Here is how I searched 12 films with (100) faces for an ionisation energy of 5.9 eV, within 0.1 eV. The runs used rev-vdW-DF2 in CP2K, one candidate at a time. The structures were relaxed with PBEsol before these calculations.

From earlier calculations, the candidates have the following band gaps.

```
candidate	crystal structure	film	band gap (eV)
SrTiO3(100)	I4/mcm	8.2 Å	2.446
Ba2Cu2O3(100)	–	13 Å, Ba at the surface	1.742
PbBrF(100)	P4/nmm	4.1 Å	3.438
Cd5TeSe2S2(100)	Imm2	4.3 Å	2.005
SiGe(100)	Iba2	6.8 Å, H-capped	0.605
GaInS2(100)	Pmn2_1	7.5 Å	1.335
In5As4P(100)	I-4	19.1 Å	0.553
BaAl2Te4(100)	I422	8.5 Å	1.994
HfO2(100)	P4_2/nmc	8.9 Å	3.266
CsCSN(100)	Pnma	4.0 Å	3.915
BaCu2PbO3(100)	–	13 Å, Pb at the surface	1.049
Sc3In2N5(100)	C2/m	14.0 Å	0.165
```

For films with (100) faces, earlier results show a clear trend. A larger band gap usually means a higher ionisation energy. So I picked candidates with that in mind. The first run was for SiGe(100). It gave an ionisation energy of 4.4 eV. That falls short. A crystal with a larger band gap should help, so I ran SrTiO3(100), whose band gap is 2.446 eV. It gave 6.5 eV. A straight line through the two latest results hits the target at a band gap of about 1.920 eV. The best match left is BaAl2Te4(100), at 1.994 eV, and it gave 5.5 eV. Drawing a straight line through the last two points gives a band gap of roughly 2.175 eV. Cd5TeSe2S2(100), at 2.005 eV, is the nearest one left. It gave 5.8 eV. This one fits, so I stopped here.